**Search among crystals that contain aluminium for a target band gap**

This entry searches 8 crystals that contain aluminium for a band gap of 5.8 eV within 0.2 eV. Each candidate is calculated in turn with HSE06 in VASP. The crystal structures were relaxed beforehand with PBEsol. Candidates listed with their known mean atomic mass:

```
candidate	structure	mean atomic mass (u)
Al2In2As3P	Pmm2	67
LuYScAlO6	R3	43
AlGaInP3	Pmm2	51
Al3Ga2InN6	Cm	35
AlBiS3	R3c	66
Al2O3	R3m	20
Al2GaAs3	Imm2	58
Al2GaP3	Cm	36
```

Within crystals that contain aluminium, earlier data link a higher mean atomic mass with a smaller band gap in most cases. This guides the choice, and the rule is not applied beyond crystals that contain aluminium. The search begins with Al2GaAs3, whose band gap comes out at 2.1 eV. Below target, so a lower mean atomic mass is needed. Al3Ga2InN6, at 35 u, gives 3.2 eV. The next candidate, Al2O3, has a lower mean atomic mass of 20 u and gives 5.9 eV. This matches the target of 5.8 eV within the tolerance, so the crystal is the one looked for.